The density of Bi (P4/nmm) depends on the pressure. We look for the pressure at which it equals 11.01 g/cm³, within 0.05 g/cm³. All runs use PBE in VASP 6.6.1. Runs are possible only at the settings 0, 1.5, 3 and 4.5 GPa.

Step 1: run at 3 GPa. The value is 10.56 g/cm³. The value so far is too low. We know that pressure raises the density. This tells us which side to search. The next setting is 4.5 GPa, and it gives 10.98 g/cm³. The tolerance is met. The search took two runs.